Which of 8 crystals of the CsCl type has an elastic constant C11 of 73.79 GPa, within 6.00 GPa? To answer this, the elastic constant C11 is calculated for one candidate at a time with r2SCAN in GPAW.

Earlier calculations give the mean nearest-neighbour distance of each candidate, as listed below.

```json
[
  {"candidate": "InAg", "mean nearest-neighbour distance (Å)": 2.992},
  {"candidate": "TiZn", "mean nearest-neighbour distance (Å)": 2.705},
  {"candidate": "NaCd", "mean nearest-neighbour distance (Å)": 3.212},
  {"candidate": "CuPd", "mean nearest-neighbour distance (Å)": 2.589},
  {"candidate": "ScAg", "mean nearest-neighbour distance (Å)": 2.959},
  {"candidate": "YAg", "mean nearest-neighbour distance (Å)": 3.140},
  {"candidate": "LaAg", "mean nearest-neighbour distance (Å)": 3.306},
  {"candidate": "ZnRh", "mean nearest-neighbour distance (Å)": 2.598}
]
```

Previous results show a trend within crystals of the CsCl type: a larger mean nearest-neighbour distance mostly goes with a lower elastic constant C11. The search uses this to choose.

First in line is YAg. Its calculated elastic constant C11 is 107.26 GPa.

Because the last result is too high, LaAg is chosen next for its larger mean nearest-neighbour distance, 3.306 Å. It yields 74.80 GPa.

With this value inside the tolerance, the search is complete after two runs.